# Screening crystals that contain vanadium for a target density

The search covers 11 crystals that contain vanadium for a density of 6.96 g/cm³, within 0.10 g/cm³. Each candidate is run separately with PET-OMat-S in UPET. Known mean atomic mass of the candidates:

```
candidate         mean atomic mass (u)
ZrV2W3Si3 (Amm2)                 92.10
ZrHfV4N6 (C2/m)                  46.46
TiV3Mo8 (P-4m2)                  80.69
TaVSiC (R3m)                     68.00
TiVC2 (P-6m2)                    30.71
Sr2VIrO6 (I4/m)                  51.44
V4WCN4 (P3m1)                    45.56
Ta2VO6 (P-42_1m)                 56.54
VCo4Si (Pmc2_1)                  52.46
Ta2VC2 (R-3m)                    87.37
VW3Si7Ge (Cm)                    72.64
```

Among crystals that contain vanadium, those whose mean atomic mass is higher have mostly shown a higher density in earlier results. The search uses this as a guide.

1. The search starts with TaVSiC, which gives 8.75 g/cm³.
2. To come down, the next choice is Sr2VIrO6, whose mean atomic mass of 51.44 u is lower. It gives 7.02 g/cm³.

This is the crystal that was wanted, and the search ends.